Out of 10 crystals that contain oxygen, I wanted one whose mean nearest-neighbour distance came to 2.212 Å within 0.010 Å. I ran SevenNet-l3i5 calculations in SevenNet, one candidate after another. The mean atomic mass of each candidate was already known and is listed below.

```
candidate,mean atomic mass (u)
Mg3BeO4 (P3m1),18.24
Sr2TiSnO6 (P4/mcc),43.78
In2O3 (C2/m),55.53
Rb6ScAlO6 (Cm),48.62
LuYO3 (R-3c),62.37
BaTiO3 (P3m1),46.64
Sr3Nb2SnO9 (P4/mmm),47.42
BaSrMn2O6 (P6_3/mmc),43.08
Ba4HfO6 (R-3c),74.89
LiScCu2O4 (P4/mmm),30.37
```

I relied on a trend seen in earlier results for crystals that contain oxygen: a higher mean atomic mass mostly came with a larger mean nearest-neighbour distance. My first pick was Sr2TiSnO6, with a result of 2.124 Å. Too low, so I moved to a higher mean atomic mass and tried Rb6ScAlO6, whose mean atomic mass is 48.62 u. The result was 2.282 Å. A linear estimate from the previous two results put the target at a mean atomic mass near 46.48 u. Next was BaTiO3, whose mean atomic mass of 46.64 u was the closest left, and it came out at 2.142 Å. Since the value was too low, I went for Sr3Nb2SnO9, with a higher mean atomic mass of 47.42 u. It came out at 2.216 Å. The result was within the tolerance, so the search among the crystals ended here after four runs.